Tuning the volume per atom of Cd6TeSe5 (Cm) by biaxial strain in the (010) plane

Using VASP 6.6.1 with PBEsol, I determine at which biaxial strain in the (010) plane the volume per atom of Cd6TeSe5 (Cm) is 29.606 Å³, to within 0.030 Å³. The set of settings I can compute is fixed to 0, +0.75, +1.5 and +2.25 %, and no other setting can be checked.

I start at +2.25 %. The result is 29.812 Å³. So far the value is too high. It is known that stretching a crystal usually gives it more volume. I therefore choose +1.5 % as the next setting and obtain 29.596 Å³. This is within the tolerance, so I stop here. Interpolating the results, exactly 29.606 Å³ corresponds to about +1.535 %.